Target: a mean nearest-neighbour distance of 2.6334 Å for LaPt2SiGe (Pmm2), within 0.0006 Å, set by biaxial strain in the (100) plane. Runs use PBEsol in VASP. The accessible settings are limited to 0, +1.5, +3 and +4.5 %.

The first run, at +1.5 %, gives 2.6270 Å.

Because stretching a crystal usually moves its atoms apart, a value that is too low calls for a move to +3 %. That setting gives 2.6335 Å.

The result is within the tolerance, so the search stops here, after two runs.

Exactly 2.6334 Å lies at about +2.98 %, by interpolation between runs.